We searched 12 crystals that contain zinc for one with a band gap of 1.025 eV, within 0.070 eV. Each candidate was calculated in turn with LDA in SIESTA. For each candidate, the formation energy is known from earlier calculations, as shown in the following table.

\begin{tabular}{lr}
\hline
candidate & formation energy (eV/atom) \\
\hline
Zn5HgTe6 (Pm) & -0.1845 \\
CsZn4AsP2 (P4/mmm) & -0.2652 \\
ZnSnSb2 (R3m) & 0.1029 \\
Mg3Zn3TeSe3S2 (P31m) & -0.9234 \\
Mg2ZnAsP (P3m1) & -0.4857 \\
ZnHg4S5 (I-4m2) & -0.4486 \\
NaScZn4As4 (P2/m) & -0.4379 \\
Na2Zn2TeC (Pmm2) & 0.1217 \\
Zn5Te2SeS2 (R3m) & -0.5407 \\
ZnHgS2 (R3m) & -0.5839 \\
HfZn4SiO8 (I-4) & -2.3933 \\
ZrZnCu2 (Heusler) & -0.2901 \\
\hline
\end{tabular}

For crystals that contain zinc, earlier results show that the band gap is mostly smaller where the formation energy is higher. The search made use of this.

We began with ZrZnCu2, which gives 0.000 eV. The result falls short of the target. Mg3Zn3TeSe3S2, with its lower formation energy of -0.9234 eV/atom, gives 1.805 eV. A straight line through the last two results puts the target at a formation energy of about -0.6497 eV/atom. Of the remaining candidates, ZnHgS2 comes nearest (-0.5839 eV/atom). It gives 0.454 eV. The search ended without a match. From the results so far and the search rule, the wanted crystal should have a formation energy between -0.9234 eV/atom and -0.5839 eV/atom. None of the untried candidates lies in this range. The closest result was that of ZnHgS2, with 0.454 eV.